### Adjusting biaxial strain in the (100) plane to reach a set volume per atom for Na6Sn2S7 (C2/c)

At which biaxial strain in the (100) plane does the volume per atom of Na6Sn2S7 (C2/c) come to 25.54 Å³, within 0.01 Å³? This is determined by calculations with PBE in Quantum ESPRESSO. The search is confined to -2.25, -1.5, -0.75 and 0 %, since runs are possible at these settings only.

The initial calculation is made at -0.75 % and returns 25.62 Å³. The result so far is too high, and stretching a crystal usually gives it more volume. On that basis the search continues with -1.5 %, which returns 25.54 Å³. This agrees with the target within tolerance, which ends the search.